In this exercise we search among 14 crystals that contain molybdenum for one whose volume per atom is 13.9 Å³ within 0.2 Å³. Each candidate is calculated in turn with r2SCAN in VASP 6.6.1.

Before any calculation, the mean atomic mass of all candidates is known. It is listed below.

| candidate | structure | mean atomic mass (u) |
|---|---|---|
| AlIrMo6 | P-4m2 | 99 |
| Ti2TaRu4Mo | P4/mmm | 97 |
| Ru2Mo | cubic Laves | 99 |
| Ti3MoSi4 | Pm | 44 |
| Ga2Mo3 | P4/mbm | 85 |
| Ti2Mo3 | C2/m | 77 |
| TlMo3N | Pm-3m | 101 |
| LiMoN2 | R-3m | 33 |
| MoP2 | P6/mmm | 53 |
| Al3NiPtMo | Amm2 | 72 |
| Ag4Mo | I4/m | 105 |
| Li3AlMo2As2O14 | P-1 | 28 |
| Nb2MoN3 | C2/m | 54 |
| Nb2CrMo3 | R-3m | 88 |

Earlier results give a useful hint here. For crystals that contain molybdenum, a higher mean atomic mass mostly goes together with a larger volume per atom, so we can use the mean atomic mass of each candidate to guide the choice.

For Li3AlMo2As2O14, our first candidate, the result is 11.1 Å³. This is too low, so we turn to a crystal with a higher mean atomic mass: Nb2MoN3, whose mean atomic mass is 54 u. It gives 10.7 Å³. The step to Nb2MoN3 went against the rule of thumb and away from the target. The mean atomic mass alone does not settle the matter, so we go on. We are below the target and therefore move to a higher mean atomic mass. For Ti2TaRu4Mo, at 97 u, we find 14.9 Å³. Joining the last two results by a straight line, we expect the target near a mean atomic mass of 87 u. The closest remaining candidate is Nb2CrMo3, at 88 u, which yields 16.3 Å³. The result for Nb2CrMo3 moved away from the target, against the rule of thumb, so the mean atomic mass is not all that counts. We continue the search. We are above the target and therefore move to a lower mean atomic mass. For Ti2Mo3, at 77 u, we find 15.9 Å³. Since the result is too high, we choose Al3NiPtMo, whose mean atomic mass of 72 u is lower. The calculation gives 13.8 Å³. With this result the search ends, since the crystal matches the target of 13.9 Å³.